# Finding the pressure that gives Ru (hcp) a target mean nearest-neighbour distance

The task is to find the pressure at which Ru (hcp) has a mean nearest-neighbour distance of 2.678 Å, to within 0.001 Å. The mean nearest-neighbour distance is calculated with GFN1-xTB in tblite 0.8.0. We are restricted to runs at 0, 2, 4 and 6 GPa.

The first run, at 6 GPa, gives 2.664 Å. It is known that pressure usually brings the atoms closer together. Since the value so far is too low, this points the search toward 2 GPa, and that setting gives 2.678 Å. This meets the target of 2.678 Å within the tolerance, and the search ends.